Strain along [010] under uniaxial stress needed for a given volume per atom in Mo4Te5S3 (Cm)

The volume per atom of Mo4Te5S3 (Cm) is to be brought to 23.316 Å³, within 0.030 Å³, by varying the strain along [010] under uniaxial stress. Each run is an rVV10 calculation in the unnamed plane-wave code. Only the settings -3.6, -2.4, -1.2 and 0 % are available for runs.

The search starts at −2.4 %, which gives 23.465 Å³. The result so far is too high. As stretching a crystal usually gives it more volume, the search moves to −3.6 %, which yields 23.299 Å³. That is within the tolerance. The search stops here, after two runs.